The task is to find a crystal with a mean nearest-neighbour distance of 1.91 Å among 10 crystals that contain oxygen. A result within 0.03 Å counts. We run rev-vdW-DF2 in VASP 6.6.1, one candidate at a time. The mean atomic mass needs no new calculation. Here are the known values for all candidates.

```
candidate,structure,mean atomic mass (u)
AgAu3O8,Amm2,68.9
GeSn3O4,I4mm,61.6
BiClO,P4/nmm,86.8
MgGe3O4,Amm2,38.3
SiGeO4,P-4m2,27.5
NiH2O2,C2/m,18.5
Mo4Te3Se3SO,Pm,87.6
CoNiO4,Amm2,30.3
ZrHfO4,P-4m2,55.6
TiGeO3,P4mm,33.7
```

For crystals that contain oxygen, past results show a trend. When the mean atomic mass is higher, the mean nearest-neighbour distance is mostly larger as well. We let this guide the search.

The first candidate is CoNiO4. Its mean nearest-neighbour distance comes out at 1.85 Å. To bring the value up, the next candidate has a higher mean atomic mass: MgGe3O4 (38.3 u). The result is 1.99 Å. Draw a straight line through the last two results. It puts the target at a mean atomic mass of about 33.7 u. Of the candidates left, TiGeO3 comes nearest, at 33.7 u. It gives 1.92 Å. We have found the crystal we were looking for. The search is over.